**Finding a crystal with a given electron affinity among films with (11-20) faces**

Which of 12 films with (11-20) faces has an electron affinity of 3.1 eV, within 0.1 eV? We calculate the electron affinity for one candidate at a time, with rSCAN in VASP. All structures are first relaxed with PBEsol. Only then do we compute the values.

For each candidate, earlier calculations provide the band gap. We list these values below.

<table>
<tr><th>candidate</th><th>crystal structure</th><th>film</th><th>band gap (eV)</th></tr>
<tr><td>BiSb(11-20)</td><td>R3m</td><td>13.3 Å</td><td>0.32</td></tr>
<tr><td>Mg4TeS3(11-20)</td><td>P3m1</td><td>6.2 Å</td><td>3.12</td></tr>
<tr><td>AlGaSbAs(11-20)</td><td>R3m</td><td>8.4 Å</td><td>1.06</td></tr>
<tr><td>AlInAs2(11-20)</td><td>R3m</td><td>8.3 Å</td><td>1.45</td></tr>
<tr><td>Al2SbP(11-20)</td><td>R3m</td><td>8.2 Å</td><td>1.11</td></tr>
<tr><td>GaAlSb2(11-20)</td><td>R3m</td><td>13.0 Å</td><td>0.77</td></tr>
<tr><td>NaLi5P2(11-20)</td><td>P3m1</td><td>10.8 Å</td><td>1.50</td></tr>
<tr><td>Sc2Ga5In3N10(11-20)</td><td>–</td><td>8 Å, Sc at the surface</td><td>1.71</td></tr>
<tr><td>SiPbC2(11-20)</td><td>R3m</td><td>10.2 Å</td><td>0.49</td></tr>
<tr><td>In2CS(11-20)</td><td>P3m1</td><td>7.6 Å</td><td>0.72</td></tr>
<tr><td>Al2PN(11-20)</td><td>P3m1</td><td>3.5 Å</td><td>2.95</td></tr>
<tr><td>MgZnO2(11-20)</td><td>P3m1</td><td>9.8 Å</td><td>2.59</td></tr>
</table>

Among films with (11-20) faces, a larger band gap mostly goes with a smaller electron affinity, as earlier results show. This guides our next pick.

The search begins with AlGaSbAs(11-20), at an electron affinity of 4.1 eV.

Above the target. Next comes MgZnO2(11-20), with a larger band gap of 2.59 eV. It gives 3.5 eV.

This is too high. So we pick a crystal with a larger band gap: Mg4TeS3(11-20), with 3.12 eV. It gives 2.9 eV.

We draw a straight line through the last two points. It predicts the target near a band gap of 2.94 eV. The closest remaining candidate is Al2PN(11-20) (2.95 eV). Its result is 3.1 eV.

This is the crystal we are looking for, so the search ends.